Take BeO (P4_2/mnm). We change its biaxial strain in the (001) plane until the minimum direct gap is 7.147 eV, within 0.010 eV. The calculations are LDA, done in GPAW. The structures were relaxed beforehand. That was done with PBEsol. There are runs at -1, -0.5, 0, +0.5 and +1 %. Those are the only settings we can use.

The search begins at 0 %, which gives 7.207 eV. We are above the target. To learn which way to move, we run at -1 %. The result is 7.333 eV. The last two runs define a straight line. That line reaches the target around +0.48 %. So we go to +0.5 %, which gives 7.141 eV. That does it. At +0.5 % we get 7.141 eV, which counts as 7.147 eV. We needed three runs.